The question here is which share of N replaced by O brings the maximum gap near the Fermi level of ScAlIn2N4 (Pm) to 0.967 eV, within 0.030 eV. I ran PBEsol in VASP 6.6.1 to find it. The available runs cover 0, 6.25, 12.5 and 25 % and nothing in between.

At 12.5 % the result is 0.661 eV. The value is too low. With a single run I cannot tell the direction, so I make a second run at 25 %, which gives 0.390 eV. The last step went the wrong way, so I try 0 %, on the other side. It gives 0.975 eV. That is close enough, so no further runs were needed.

The table below gives every run, in the order in which I ran them.

| share replaced (%) | max. gap near the Fermi level (eV) |
|---|---|
| 12.5 | 0.661 |
| 25 | 0.390 |
| 0 | 0.975 |